Which of 11 crystals of two elements has a density of 7.6 g/cm³, within 0.4 g/cm³? The density is calculated for one candidate at a time, with r2SCAN in VASP. The following table lists the candidates with their mean atomic mass, known beforehand.

\begin{tabular}{lrr}
\hline
candidate & structure & mean atomic mass (u) \\
\hline
SnTe & CsCl type & 123.16 \\
ScAg2 & I4/mmm & 86.90 \\
Zr2Zn & I4/mmm & 82.61 \\
Co2B & Pnma & 42.89 \\
WMo2 & Fmmm & 125.25 \\
ReW & Cmmm & 185.03 \\
FeCo3 & P4/mmm & 58.16 \\
NaSn2 & I4/mmm & 86.80 \\
IrMo & WC type & 144.09 \\
CoB & Cmcm & 34.87 \\
Ta3Mo4 & C2/m & 132.38 \\
\hline
\end{tabular}

Earlier results for crystals of two elements show a trend. Those with a higher mean atomic mass mostly have a higher density. We use this to guide the choice. For Ta3Mo4, the first candidate, the calculated density is 13.3 g/cm³. Since the value is too high, we move to a lower mean atomic mass. The candidate is Zr2Zn (82.61 u), which gives 6.7 g/cm³. Joining the last two results by a straight line points to a mean atomic mass near 89.40 u. ScAg2 is nearest among those left, with 86.90 u, and gives 7.8 g/cm³. The result is close enough to the target of 7.6 g/cm³. This crystal is the answer, found after three runs.